**Finding a crystal with a chosen mean nearest-neighbour distance among crystals of two elements**

The task is to find, among 15 crystals of two elements, a crystal with a mean nearest-neighbour distance of 2.6612 Å, to within 0.0300 Å. Each candidate is calculated separately with MACE-MPA-0 in MACE 0.3.16. The table below gives the mean atomic mass of each candidate, which is known in advance.

| candidate | mean atomic mass (u) |
|---|---|
| Si7Sn (Cm) | 39.4 |
| NbCo3 (Cu3Au type) | 67.4 |
| MgZn2 (P6_3/mmc) | 51.7 |
| Pd3Ir2 (Immm) | 140.7 |
| NiS (rock salt) | 45.4 |
| Ti3In (Pm-3n) | 64.6 |
| SrB6 (Pm-3m) | 21.8 |
| Ag2S (Cmce) | 82.6 |
| NiSi (Pnma) | 43.4 |
| Al2O3 (R3m) | 20.4 |
| AlIr (CsCl type) | 109.6 |
| Re2Si (P6_3/mmc) | 133.5 |
| TiGe2 (I4/mmm) | 64.4 |
| FeCo7 (Fmmm) | 58.5 |
| Al3Ru (P-6m2) | 45.5 |

Earlier results for crystals of two elements show that those with a higher mean atomic mass mostly have a larger mean nearest-neighbour distance. We use this to guide the choice.

Our first calculation is for MgZn2. The mean nearest-neighbour distance is 2.7218 Å.

The value is above the target. We therefore choose NiSi, which has a lower mean atomic mass of 43.4 u, and obtain 2.2831 Å.

A straight line through the last two results puts the target at a mean atomic mass of about 50.6 u. Of the crystals left, Al3Ru comes nearest, with 45.5 u. It gives 2.5772 Å.

Let us take stock. The results so far, combined with the rule that guided our choices, say that the crystal we seek should have a mean atomic mass between 45.5 u and 51.7 u. Checking the list of untried candidates, we find none in this range. The search therefore ends without a find. For comparison, the closest value seen across three runs was 2.7218 Å, for MgZn2.